### Al2GaP3 (I-4m2): finding the biaxial strain in the (100) plane that gives the wanted volume per atom

This entry records a search over biaxial strain in the (100) plane for Al2GaP3 (I-4m2). The target is a volume per atom of 19.82 Å³, within 0.06 Å³, and each run is a PBEsol calculation in VASP 6.6.1. The available runs cover -2, -1, 0, +1 and +2 % and nothing in between.

I start at -1 % and get 20.07 Å³.

With the value too high, I used what is known from physics: stretching a crystal usually gives it more volume. That pointed me to -2 %, and the run gave 19.81 Å³. This lies close enough to the target of 19.82 Å³, and I stopped after two runs.